## Finding the strain along [010] under uniaxial stress that gives WMoN2 (Pmm2) a chosen minimum optical phonon frequency

The aim here is a minimum optical phonon frequency of 116 cm⁻¹ for WMoN2 (Pmm2), to within 1 cm⁻¹, by adjusting the strain along [010] under uniaxial stress. Each trial is a calculation with PBEsol in VASP. Only the following settings can be computed: -0.75, 0, +0.75 and +1.5 %.

The first run, at 0 %, gives 109 cm⁻¹. Since the result lies below the target and one run says nothing about the trend, a second run follows at −0.75 %. The result is 116 cm⁻¹. With this, the target of 116 cm⁻¹ is met within the tolerance, and no further runs are needed.